The task is to find a biaxial strain in the (001) plane for Ge2SiN4 (P2_1/m). At that biaxial strain in the (001) plane, the minimum direct gap should be 3.07 eV, within 0.02 eV. Calculations with LDA in GPAW answer this. The settings at which a calculation may be performed are restricted to 0, +1, +2 and +3 %.

The first run is at 0 %. It gives 3.17 eV. An end setting was tried first, and the value was too high. The remaining settings all lie on one side of it. Next comes +1 %, which gives 3.08 eV. This is within the tolerance. The search ends here.